# Picking a crystal with a set net spin moment per atom outside the frozen 4f shells from crystals that contain cobalt

Here the task is to pick, out of 12 crystals that contain cobalt, one whose net spin moment per atom outside the frozen 4f shells is 0.756 μB, within 0.030 μB. Each candidate is run separately with PBE in VASP 6.6.1.

The table below lists the volume per atom of each candidate, as known from earlier calculations.

```
candidate     structure  volume per atom (Å³)
TbCo9Si2       I4_1/amd                 12.16
SmInCo             Pnma                 20.87
Pr6Co16SiGe6      Fm-3m                 15.31
Dy2Co3NiGe4       P-4m2                 15.93
Pr2Fe2Co3Cu2       R-3m                 15.68
Ho5Co21B4        P6/mmm                 12.55
Tb3Ga4Co9         Pm-3m                 14.42
Ho2Zn9Co6Ge2       R-3m                 14.82
PrTmFe4Co13         R3m                 12.97
HoCoGe             Pnma                 17.29
Pr3Co11B4        P6/mmm                 12.41
NdTm2Ga6Co9      P6/mmm                 14.87
```

Earlier results for crystals that contain cobalt show that those with a larger volume per atom mostly have a smaller net spin moment per atom outside the frozen 4f shells, which helps guide the choice.

The first candidate is Pr3Co11B4, and its net spin moment per atom outside the frozen 4f shells comes out as 0.403 μB. With the last result too low, TbCo9Si2 follows (volume per atom 12.16 Å³, which is smaller), and it gives 0.774 μB. Close enough: this is the crystal that was wanted.